## Search for a target minimum optical phonon frequency among crystals of space group P-3m1

Which of 10 crystals of space group P-3m1 has a minimum optical phonon frequency of 69 cm⁻¹, within 4 cm⁻¹? To answer this, the minimum optical phonon frequency is computed with PET-OMAD-S, using UPET 0.3.1, for one candidate at a time. For all candidates, the mean atomic mass is available in advance, as shown below.

| candidate | mean atomic mass (u) |
|---|---|
| Sc3Si2Cl | 38 |
| Zr4Al2CN | 56 |
| CaMg2Bi2 | 101 |
| Hf4Mo2CN5 | 82 |
| AlGa2Bi3 | 132 |
| MgCu2N2 | 36 |
| Ca2HN | 24 |
| Y3Mg2Sn | 72 |
| Ta2Nb4C3 | 86 |
| Na2LiF3 | 18 |

Earlier results for crystals of space group P-3m1 indicate that the mean atomic mass and the minimum optical phonon frequency mostly move in opposite directions. Candidates with a higher mean atomic mass are therefore expected to have a lower minimum optical phonon frequency.

The calculation for Ta2Nb4C3, the first candidate, gives 36 cm⁻¹.

The value falls short of the target. The next choice is Zr4Al2CN, which has a lower mean atomic mass of 56 u, and the calculation gives 68 cm⁻¹.

This is close enough to the target of 69 cm⁻¹, and the search among the crystals ends here.